Screening of crystals of space group Imm2 for a given minimum direct gap

This report covers a search among 9 crystals of space group Imm2 for a minimum direct gap of 2.08 eV within 0.06 eV. Each candidate is calculated separately with PBEsol in GPAW 26.7.0.

The volume per atom of each candidate is known from earlier calculations and is listed below.

| candidate | volume per atom (Å³) |
|---|---|
| Hf2SeS3 | 22.83 |
| Cd3Se2S | 26.82 |
| Si3Ge3N8 | 9.18 |
| Al3BiAsP | 24.69 |
| MgZn2O3 | 11.83 |
| LaAl2BiO6 | 10.88 |
| Cd5SeS4 | 25.24 |
| ZrTiSnPbO6 | 13.34 |
| SiGe2SnO8 | 9.74 |

For crystals of space group Imm2, earlier results link a larger volume per atom to a mostly smaller minimum direct gap. The next candidate is chosen on that basis.

The search begins with Al3BiAsP, for which the result is 0.65 eV. Too low. Moving to a smaller volume per atom, ZrTiSnPbO6 (13.34 Å³) is calculated and yields 2.06 eV. The search ends here with this crystal. Total: two runs.